Runs with r2SCAN in VASP 6.6.1 are used to find the thickness of a film with (010) faces at which Ta2NbN3 (Amm2) reaches a work function of 4.37 eV. A deviation of up to 0.01 eV is accepted. Structure relaxation was done separately, with PBEsol. We can run at 4.4, 5.9, 7.3 and 8.8 Å. No other settings are possible.

A run at 7.3 Å comes first. It gives 4.42 eV. This lies above the target. A second run at 8.8 Å should show which way to go. It yields 4.43 eV. The last change made things worse. We switch to the other side and try 5.9 Å. There the value is 4.37 eV. This result meets the target. The search stops after three runs.

The runs appear below in the order in which they were carried out.

```
thickness (Å)  work function (eV)
7.3                          4.42
8.8                          4.43
5.9                          4.37
```